## Finding the share of Zr replaced by Nb that gives ZrB2 (P6/mmm) a chosen lattice parameter a

The lattice parameter a of ZrB2 (P6/mmm) is to be brought to 3.1350 Å, within 0.0030 Å, by choosing the share of Zr replaced by Nb. PBE calculations in the unnamed plane-wave code are used. Calculations are available only at 0, 25, 50, 75 and 100 %.

A first calculation at 100 % yields 3.1059 Å. A result that is too low at an extreme setting leaves settings on one side only. The search therefore continued with 75 %. This run gave 3.1255 Å. The last run came closer without reaching the target. The search continues to 50 %. This yields 3.1353 Å. The result lies within the tolerance. No further runs were needed.